## Searching films with (100) faces for a target electron affinity

The task is to find, among 8 films with (100) faces, a crystal with an electron affinity of 3.272 eV, within 0.100 eV. Each candidate is calculated in turn with HSE06@PBE in GPAW. We took structures that had already been relaxed with LDA.

From earlier calculations we already know the band gap of each candidate:

```
candidate     crystal structure    film  band gap (eV)
GaTlSe2(100)             I4/mcm  11.7 Å            1.0
Li2HfO3(100)               C2/m   9.3 Å            6.1
SiO2(100)              P4_12_12   4.9 Å            7.7
TaAlO4(100)               I-4m2   7.6 Å            5.1
B3PN2(100)                 Imm2   6.9 Å            2.6
Zn3SeS2(100)               Imm2   5.7 Å            3.3
HfO2(100)              P4_2/nmc   8.8 Å            4.9
ZnGeN2(100)              Pna2_1  10.8 Å            2.4
```

In earlier results for films with (100) faces, band gap and electron affinity mostly move in opposite directions: a larger band gap tends to mean a smaller electron affinity.

For Li2HfO3(100), the first candidate, we obtain 1.066 eV. Too low. We move to ZnGeN2(100), whose band gap is smaller at 2.4 eV, and get 4.009 eV. The last two results, joined by a straight line, call for a band gap of about 3.3 eV. We take Zn3SeS2(100), the nearest remaining match at 3.3 eV, and get 3.268 eV. That lies close enough to 3.272 eV, so this is the crystal the search was meant to find.